We looked for the pressure that brings the Fermi velocity of Li2AuGe (F-43m) to 9.72 ×10⁵ m/s (tolerance 0.02 ×10⁵ m/s), calculating with PBE in GPAW 26.7.0. The settings open to us are limited to 0, 1.5, 3 and 4.5 GPa.

A first calculation at 0 GPa yields 9.58 ×10⁵ m/s. Starting from an extreme setting gave a value below the target. That leaves only the settings on one side, and 1.5 GPa comes next, at 9.73 ×10⁵ m/s. That is within the tolerance of the target, so the search stops here.